The target is a mean nearest-neighbour distance of 2.656 Å for SrZnCuGe2 (I-4m2), with a tolerance of 0.002 Å. We vary the biaxial strain in the (001) plane and calculate each setting with PBEsol in GPAW. We can run the calculation at -0.75, 0, +0.75 and +1.5 %, and at no other setting.

A first run at 0 % yields 2.660 Å.

The result so far is too high, and stretching a crystal usually moves its atoms apart. On that basis the search continues with -0.75 %, which returns 2.651 Å.

Neither -0.75 % nor 0 % gives a result within the tolerance, although the target of 2.656 Å lies between them and they are adjacent among the available settings. The closer of the two is 0 %, with 2.660 Å. Drawing a straight line between their results gives an estimate of about -0.33 % for the target.